## Searching crystals of space group P3m1 that contain sulfur for a specified band gap

Which of 11 crystals of space group P3m1 that contain sulfur has a band gap of 1.3 eV, within 0.1 eV, is determined by calculating the band gap of one candidate at a time with LDA in FLEUR MaX-R8.1. The calculations used structures previously relaxed with PBEsol. For each candidate, the mean atomic mass is known in advance. The values are as follows.

| candidate | mean atomic mass (u) |
|---|---|
| InAgS2 | 72 |
| Cd2HgTeS2 | 103 |
| MgCd2S3 | 58 |
| Zn2BeSeS2 | 47 |
| Cd4TeSeS2 | 90 |
| ZnHgS2 | 83 |
| AuSbS2 | 96 |
| BeCdSeS | 58 |
| ZnCdSeS | 72 |
| LiInS2 | 46 |
| MgCdSeS | 62 |

Among crystals of space group P3m1 that contain sulfur, a higher mean atomic mass has in earlier results mostly gone with a smaller band gap, and the choice is made accordingly. The first candidate is ZnHgS2, with a calculated band gap of 0.3 eV. As the result lies below the target, MgCd2S3 is chosen next for its lower mean atomic mass of 58 u. It yields 1.4 eV. This lies within the tolerance, which identifies this crystal as the one sought.